For NbS2 (CdI2 type), the share of S replaced by Se is sought at which the lattice parameter c comes to 5.9286 Å (within 0.0040 Å). Calculations with r2SCAN+D3(BJ)-ATM in the unnamed plane-wave code were used for this. Only a fixed set of settings can be used for the runs, namely 0, 2.78, 5.56 and 12.5 %.

Starting at 2.78 %, the result is 5.9465 Å.

The value is above the target. Since a single run does not show which way to go, a second one was made at 5.56 %, giving 5.9537 Å.

The direction was wrong. At 0 %, on the other side, 5.9292 Å is obtained.

This falls within the tolerance, so the search is complete after three runs.

All runs described above are listed below in the order in which they were carried out.

| share replaced (%) | c (Å) |
|---|---|
| 2.78 | 5.9465 |
| 5.56 | 5.9537 |
| 0 | 5.9292 |